**Finding the pressure that gives Ca2NbSnO6 (I4/m) the density we want**

Which pressure gives Ca2NbSnO6 (I4/m) a density of 5.06 g/cm³, to within 0.01 g/cm³? We find out by calculating with r2SCAN in VASP 6.6.1. The settings we can actually compute are 0, 2.5, 5 and 7.5 GPa, and that is the full list.

Our first try is at 7.5 GPa, and it comes out at 5.30 g/cm³. Right now we are too high. Here the physics helps: pressure raises the density. That points us to 2.5 GPa, which gives 5.14 g/cm³. Fitting a straight line to the last two results, we land at roughly 0.0 GPa. The closest setting is 0 GPa, and there we get 5.06 g/cm³. That is within the tolerance, so we stop here after three runs.

Here are all the runs we just went through, in the order we made them.

<table>
<tr><th>pressure (GPa)</th><th>density (g/cm³)</th></tr>
<tr><td>7.5</td><td>5.30</td></tr>
<tr><td>2.5</td><td>5.14</td></tr>
<tr><td>0</td><td>5.06</td></tr>
</table>